**Searching among crystals that contain oxygen for a given volume per atom**

This search looked for a crystal among 12 crystals that contain oxygen with a volume per atom of 22.316 Å³, within 0.200 Å³. The volume per atom was computed one candidate at a time, with PET-MAD-S 1.6+D3(BJ) in UPET 0.3.1.

The mean atomic mass of each candidate was already known and is listed in the following table.

| candidate | structure | mean atomic mass (u) |
|---|---|---|
| CO2 | P4_12_12 | 15 |
| MgZnO2 | P-4m2 | 30 |
| V2AlBiO8 | P-1 | 39 |
| GaInO2 | P6_3/mmc | 54 |
| Na2GeO3 | Cmc2_1 | 28 |
| LaBiS2O | P4/nmm | 86 |
| ZrTiO4 | P2_1 | 34 |
| TaNbO5 | Pmn2_1 | 51 |
| LiSn2BiO6 | R3 | 55 |
| Sr2ZrTiO6 | Fm-3m | 41 |
| SiO2 | I4/mcm | 20 |
| SiO2 | fluorite | 20 |

Since earlier results for crystals that contain oxygen mostly paired a higher mean atomic mass with a larger volume per atom, this was used to decide which candidate to try.

1. The search began with CO2. Its volume per atom came out as 7.398 Å³.
2. Since the result was below the target, I moved to a higher mean atomic mass and took LaBiS2O (86 u). This gave 22.407 Å³.

This identified the crystal that had been sought, so no more candidates were checked.